Search among sheets that contain sulfur for a crystal with the wanted effective electron mass

This search goes through 8 sheets that contain sulfur one at a time, calculating the effective electron mass with rVV10 in VASP, until one reaches 0.285 mₑ within 0.007 mₑ.

Earlier calculations give the following values of band gap for the candidates.

| candidate | form | band gap (eV) |
|---|---|---|
| HfS2 | 3 layers | 1.25 |
| Hf4SeS7 | single layer | 1.14 |
| Sn4SeS7 | single layer | 1.22 |
| SiS2 | 2 layers | 1.34 |
| SnS2 | single layer | 1.43 |
| InS | single layer | 1.50 |
| MoTeS | 3 layers | 0.45 |
| Th2SeS5 | single layer | 1.53 |

Previous results suggest that, for sheets that contain sulfur, the effective electron mass is mostly smaller where the band gap is larger. Candidates are picked with this in mind.

A first run on InS returns an effective electron mass of 0.229 mₑ. That is too low, so a crystal with a smaller band gap is next: SiS2, whose band gap is 1.34 eV. It gives 0.288 mₑ. This crystal is the one sought, and the search ends.